The volume per atom of CuAgBr2 (P3m1) is to be brought to 27.916 Å³, within 0.030 Å³, by adjusting the biaxial strain in the (0001) plane. Each setting is calculated with GFN1-xTB using tblite. Calculations are available only at the following settings: 0, +0.5, +1 and +1.5 %.

The search begins at 0 %, which gives 27.705 Å³. As the result to date is too low, and because stretching a crystal usually gives it more volume, the search moves to +1 %. This gives 27.969 Å³. With the target bracketed by 0 % and +1 %, the next setting is +0.5 %, which lies between them. The value there is 27.832 Å³. The search ends without a suitable setting. The target of 27.916 Å³ lies between the results for the adjacent settings +0.5 % and +1 %, yet both fall outside the tolerance. The closer of the two is +1 %, with 27.969 Å³. A straight line between them reaches the target at roughly +0.81 %.

The following table gives each of these runs in turn, in the order in which they were carried out.

```
strain (%)  volume per atom (Å³)
0                         27.705
1                         27.969
0.5                       27.832
```